We require the strain along [0001] under uniaxial stress that brings the mean nearest-neighbour distance of Cd4TeSeS2 (P3m1) to 2.583 Å (tolerance 0.001 Å). Runs were made with VASP at the PBEsol level. For this study, calculations are possible at -3, -2, -1 and 0 % and at no other setting.

The first run, at 0 %, gives 2.587 Å. The value so far is too high. Since stretching a crystal usually moves its atoms apart, the next setting is -2 %, on the side this indicates. It gives 2.580 Å. The last two runs, joined by a straight line, point to about -1.1 %. The run at -1 %, the nearest available, gives 2.583 Å. This is within tolerance of the target, so the search ends after three runs.